The aim here is to find the strain along [010] under uniaxial stress at which Bi2Sb2Te3S3 (Cm) has a volume per atom of 28.603 Å³, within 0.010 Å³. The volume per atom was calculated with PBE+D3(BJ) in VASP. The setting can take only the values -1.5, -0.75, 0, +0.75 and +1.5 %, and no other values were available for the calculations.

A first run at +0.75 % gives 28.716 Å³. At this point the value is too high. It is known that stretching a crystal usually gives it more volume. Following this, we chose −0.75 %, which gives 28.569 Å³. With the target between the values at −0.75 % and +0.75 %, the next setting is 0 %, between the two, giving 28.643 Å³. No available setting meets the tolerance. The results for −0.75 % and 0 %, which are neighbours, bracket the target of 28.603 Å³, and of the two, −0.75 % comes closest with 28.569 Å³. Linear interpolation puts the target at about −0.41 %.